Matching a target effective hole mass within a set of crystals that contain indium

We want to find, among 13 crystals that contain indium, one whose effective hole mass is 0.106 mₑ to within 0.020 mₑ. Each candidate is calculated in turn with LDA (VWN) in FLEUR MaX-R8.1. These calculations start from structures that had already been relaxed with PBEsol.

For each candidate, the minimum direct gap is known from earlier work, and the table below summarises it.

| candidate | minimum direct gap (eV) |
|---|---|
| YScInN3 (I4mm) | 0.6 |
| ScInN2 (I4_1/amd) | 1.7 |
| ScInN2 (R3m) | 1.4 |
| Al2InP3 (P3m1) | 1.7 |
| ScAl2InN4 (R3m) | 2.3 |
| ScInN2 (R-3m) | 2.5 |
| YInN2 (R-3m) | 1.9 |
| Al4InN5 (R-3m) | 3.3 |
| YAl2InN4 (P3m1) | 1.4 |
| In2AuCl3 (P-3m1) | 1.1 |
| Sc2AlInN4 (R-3m) | 2.0 |
| LiInC (P6_3/mmc) | 0.4 |
| Sc3InN4 (R-3m) | 1.6 |

Since earlier results for crystals that contain indium show that those with a larger minimum direct gap mostly have a larger effective hole mass, we let the minimum direct gap guide which candidate comes next.

1. The first candidate is In2AuCl3, and its effective hole mass comes out as 0.546 mₑ.
2. The target lies below this value. The next crystal should have a smaller minimum direct gap, and LiInC, at 0.4 eV, is chosen. Its result is 0.110 mₑ.

That matches the target of 0.106 mₑ closely enough, and this crystal is the one the search was after.